We looked for the biaxial strain in the (0001) plane at which the volume per atom of Ru9Mo (P-6m2) comes to 13.325 Å³, allowing a tolerance of 0.010 Å³. Each run used PBEsol in the unnamed code. Calculations are available only at the following settings: -1.5, -1, -0.5 and 0 %.

Starting from 0 %, the first result is 13.518 Å³. The value so far is too high. Since stretching a crystal usually gives it more volume, the next setting to try is −1 %, which gives 13.326 Å³. The search is finished: the result lies within the tolerance, reached in two runs.